The task is to find the share of O replaced by N that brings the gap between filled and empty levels of ZnSiO3 (R3m) to 4.428 eV, within 0.100 eV, with G0W0@r2SCAN calculations in VASP 6.6.1. The crystal structures had been relaxed beforehand with HSE06. Runs could be performed at 0, 4.76, 8.33 and 16.67 % and at no other settings.

At 4.76 %, the first run yields 3.103 eV.

This is too low, and a single run does not show which way to go, so a second run is made at 8.33 %. It gives 2.674 eV.

The direction was wrong, so 0 %, on the other side, is tried next. It gives 4.439 eV.

With this value inside the tolerance, no further runs are needed.

The table below summarizes every run, arranged in the sequence in which it was performed.

| share replaced (%) | gap between filled and empty levels (eV) |
|---|---|
| 4.76 | 3.103 |
| 8.33 | 2.674 |
| 0 | 4.439 |